# Tuning the transverse strain of LiYAgP2 (Pmmm) by strain along [010] under uniaxial stress

Target: a transverse strain of 0.87 % for LiYAgP2 (Pmmm), within 0.08 %. The setting varied is strain along [010] under uniaxial stress, and the transverse strain is calculated with vdW-DF-cx using SIESTA. Only the following settings can be checked: -2, -1, +1 and +2 %.

Run 1 was made at +2 % and gave −0.73 %. At this stage the value is too low. Given that a crystal that is stretched in one direction usually shrinks across it, +1 % is the setting to try. It returns −0.38 %. The next setting comes from a straight line through the last two runs, which hits the target at roughly −2.6 %. Nearest available is −2 %, with 0.88 %. That is within tolerance of the target, so the search stops here.